Which pressure yields a volume per atom of 30.4 Å³ (within 0.1 Å³) for Cd4Te2SeS (Pm)? We answer with PBE calculations in VASP 6.6.1. Only 0, 0.5, 1, 1.5 and 2 GPa are available as settings for the runs.

We begin with 0 GPa. The result is 31.8 Å³.

We know that pressure lowers the volume per atom. With the current value too high, this points to 1 GPa, which yields 31.1 Å³.

Through the last two results, a straight line hits the target near 2.00 GPa. At 2 GPa, the nearest setting we can use, we get 30.4 Å³.

We accept this result, since it falls within the tolerance around the target 30.4 Å³. The search ends after three runs.